Using SIESTA 5.4.2 at the PW91 level, I search 12 films that contain indium for an ionisation energy of 5.025 eV, with a tolerance of 0.070 eV, calculating one candidate at a time. All structures were relaxed with PBE prior to the calculations reported here. From earlier calculations, I have the following values of band gap for the candidates.

\begin{tabular}{lrrr}
\hline
candidate & crystal structure & film & band gap (eV) \\
\hline
InAs(110) & zinc blende & 6.5 Å & 0.593 \\
Al5Ga5In5As9P6(010) & – & 10 Å, P at the surface & 0.864 \\
AlGaInAs3(010) & – & 10 Å, As at the surface & 0.875 \\
Sc3Al2InN6(11-20) & – & 9 Å, In at the surface & 0.477 \\
InBi(110) & zinc blende & 9.7 Å & 0.235 \\
GaInP2(11-20) & R3m & 8.1 Å & 1.416 \\
Al5Ga5In5Sb6As9(010) & – & 10 Å, Sb at the surface & 0.350 \\
Al3GaInAs5(11-20) & R3m & 6.2 Å & 0.433 \\
InBPN(11-20) & P3m1 & 5.1 Å & 0.416 \\
Ga2InN3(100) & Cmc2\_1 & 15.0 Å & 1.124 \\
GaInN2(11-20) & R3m & 5.1 Å & 0.578 \\
AlInCdO4(11-20) & R3m & 8.4 Å & 1.119 \\
\hline
\end{tabular}

For films that contain indium, earlier results indicate that the ionisation energy is mostly higher where the band gap is larger. This guides my choice. A first calculation for GaInP2(11-20) yields 5.203 eV. The value lies above the target, so I select Ga2InN3(100), with a smaller band gap of 1.124 eV. I find 6.029 eV. Contrary to the rule of thumb, Ga2InN3(100) lies further from the target, which shows that the band gap alone does not decide the outcome. With the result above the target, I move to InAs(110), whose band gap of 0.593 eV is smaller. The calculation gives 4.873 eV. With the result below the target, I move to Al5Ga5In5As9P6(010), whose band gap of 0.864 eV is larger. The calculation gives 4.988 eV. This crystal is the one sought, as its value is close enough to 5.025 eV to meet the tolerance.